For GaAlSb2 (R3m), the question is which share of Sb replaced by As gives a maximum zone-centre vibration frequency of 350 cm⁻¹, to within 3 cm⁻¹. It is answered with PBE calculations in VASP 6.6.1. Only the following settings can be calculated: 0, 25, 50, 75 and 100 %.

The first run, at 0 %, gives 314 cm⁻¹. The first run used a setting at one end of the available range, and its value was too low. Only settings on one side therefore remain, and the next is 25 %, which gives 321 cm⁻¹.

Moving on in the same direction to 75 % gives 352 cm⁻¹. That is close enough to 350 cm⁻¹, and the search finishes here. For exactly 350 cm⁻¹, interpolation between the runs gives a setting of about 71.8 %.